We look for a transverse speed of sound of 3.82 km/s, within 0.10 km/s, among 12 crystals of three elements. Each candidate is calculated in turn with r2SCAN+D3(BJ)-ATM in the unnamed code. For each candidate, the mean nearest-neighbour distance is already available from earlier work. The table lists them.

| candidate | structure | mean nearest-neighbour distance (Å) |
|---|---|---|
| Al3Sb2As | P3m1 | 2.56 |
| La3Te2S | I4/mmm | 2.99 |
| Mg2SeS | P-4m2 | 2.48 |
| TiSiO4 | F-43m | 1.65 |
| Mg2SnO4 | spinel | 2.00 |
| TaNbN2 | P-6m2 | 2.20 |
| Ga2SbAs | P3m1 | 2.51 |
| Si3SnO8 | Immm | 1.80 |
| In2SeS | Pmn2_1 | 2.57 |
| AlInO3 | R3c | 1.93 |
| Zr3TaC4 | Pm-3m | 2.32 |
| AlIn2N3 | Cm | 2.00 |

To choose among the candidates, we use what earlier results show for crystals of three elements: a larger mean nearest-neighbour distance mostly comes with a lower transverse speed of sound.

The search begins with AlInO3, whose transverse speed of sound is 4.20 km/s. That is above the target, so the next candidate has a larger mean nearest-neighbour distance: Mg2SnO4, at 2.00 Å. It gives 3.85 km/s. So this crystal meets the target 3.82 km/s, and no further candidates need to be checked.